Searching crystals that contain zinc for a given minimum direct gap

We have 11 crystals that contain zinc, and we want the one whose minimum direct gap comes to 1.261 eV, give or take 0.100 eV. Each candidate gets its own PBEsol calculation in Quantum ESPRESSO 7.5. Earlier calculations give us the mean nearest-neighbour distance of every candidate, as listed here:

```
candidate	structure	mean nearest-neighbour distance (Å)
ZnAlGaO4	I-4	1.82
ZnGe2SnN4	Cm	1.90
MgZn2CdTe4	Pm	2.67
ZnBe3O4	Amm2	1.66
MgZn3O4	Cmmm	2.12
MgZn3Se4	P3m1	2.45
V2Zn2O7	C2/m	1.77
Zn2CdSe3	P3m1	2.47
SrCa3Zn2As4	Amm2	2.54
KZnP	P6_3/mmc	2.70
ZnSO4	I-4	1.56
```

Earlier results give a useful rule for crystals that contain zinc: where the mean nearest-neighbour distance is larger, the minimum direct gap is mostly smaller. We let this guide the choice.

We begin with SrCa3Zn2As4. The calculation gives 0.217 eV. This is below the target. The next crystal is MgZn3O4, whose mean nearest-neighbour distance of 2.12 Å is smaller. It gives 1.324 eV. That settles it: this is the crystal we were looking for, found after two runs.